# Controlling the band gap of MgZnO2 (R-3m) through the strain along [0001] under uniaxial stress

The question addressed here was at which strain along [0001] under uniaxial stress the band gap of MgZnO2 (R-3m) would equal 2.66 eV to within 0.01 eV. It was answered with AM05 calculations in Quantum ESPRESSO. The grid of settings comprised -3, -2, -1 and 0 % only.

The initial setting was 0 %, giving 2.52 eV. A value that was too low came from the first run, which used an extreme setting. The remaining settings all lay on one side, so -2 % was taken next, with a result of 2.62 eV. According to a linear estimate based on the last two runs, the target lay at about -2.8 %. The next run was therefore made at -3 %, giving 2.66 eV. This was within the tolerance, and the search ended.